At which share of Ag replaced by Au does the lattice parameter a of InAg3 (P-6m2) reach 3.0528 Å, within 0.0006 Å? We answered this with calculations using PET-MAD-S 1.6 in UPET. Calculations are available only at 0, 3.7, 8.33 and 16.67 %, so the answer is limited to these settings.

The search began at 0 %, where the value is 3.0501 Å. With the first run at an extreme setting giving too low a value, there was only one way to go, and 3.7 % was run next, giving 3.0515 Å. By a linear estimate from the last two results the target lies near 7.1 %, so the next run was at 8.33 %, the closest available, giving 3.0531 Å. This is within the tolerance, which ends the search after three runs.